For GeSnO4 (P2/c), the task is to tune the biaxial strain in the (100) plane until the minimum direct gap is 1.98 eV, within 0.02 eV. Each setting is calculated with LDA in GPAW 26.7.0. The crystal structures were relaxed beforehand with r2SCAN, a different method from the one used for these values. We can run the calculation at -3.6, -2.4, -1.2 and 0 %, but not at settings between these values.

At 0 %, the starting point, the result is 1.64 eV. The first run already used the setting at the end of the range, and its value came out too low. Only settings on one side remain, so the next run used −2.4 %, which gave 1.89 eV.

Drawing a straight line through the last two results puts the target at roughly −3.3 %. The next run was therefore at −3.6 %, the nearest available setting, and gives 1.98 eV. This lies close enough to the target value of 1.98 eV, so no further runs are needed.

All runs mentioned above appear in the table below, in the same order in which they were made.

```
strain (%)	minimum direct gap (eV)
0	1.64
-2.4	1.89
-3.6	1.98
```